Screening of crystals of space group R-3m by formation energy

From a set of 12 crystals of space group R-3m, a crystal with a formation energy of -1.94 eV/atom, allowing a deviation of 0.09 eV/atom, is to be found. Each candidate is calculated individually in Quantum ESPRESSO at the PBEsol level.

For all candidates, the mean atomic mass is available in advance, as listed below.

| candidate | mean atomic mass (u) |
|---|---|
| Y4GaSb | 91 |
| Ba10As5Br4Cl | 105 |
| Zr4TiO10 | 38 |
| NiPt | 127 |
| Sr10As5Br4Cl | 80 |
| Mg5Hg2O7 | 45 |
| CaMn4O8 | 30 |
| Sc3GaN4 | 33 |
| NiRuGe4 | 75 |
| TiMo4N5 | 50 |
| CuRu | 82 |
| Ca3As2O8 | 31 |

In earlier results for crystals of space group R-3m, the formation energy is mostly higher when the mean atomic mass is higher. The selection of candidates is based on this. The calculation of CuRu is carried out first and gives 0.31 eV/atom. This result is above the target, so a crystal with a lower mean atomic mass is taken next: Ca3As2O8, whose mean atomic mass is 31 u. It gives -2.27 eV/atom. From the last two results, a linear estimate points to a mean atomic mass of roughly 38 u. Among those left, Zr4TiO10 is closest with 38 u. It returns -3.37 eV/atom. The result for Zr4TiO10 moved away from the target, contrary to the rule of thumb, which shows that the mean atomic mass is not the only factor. The search is continued. A higher mean atomic mass is sought in the next candidate because the last result lies below the target. This leads to Sr10As5Br4Cl, with 80 u, which gives -1.66 eV/atom. A linear estimate from the last two results places the target near a mean atomic mass of 73 u. The closest remaining candidate is NiRuGe4, at 75 u, which yields -0.15 eV/atom. Contrary to expectation, NiRuGe4 gives a value further from the target. This indicates that the mean atomic mass is not all that counts, and further candidates are considered. A lower mean atomic mass is sought in the next candidate because the last result lies above the target. This leads to Mg5Hg2O7, with 45 u, which gives -1.99 eV/atom. This crystal is therefore accepted as the one looked for, and the search is concluded.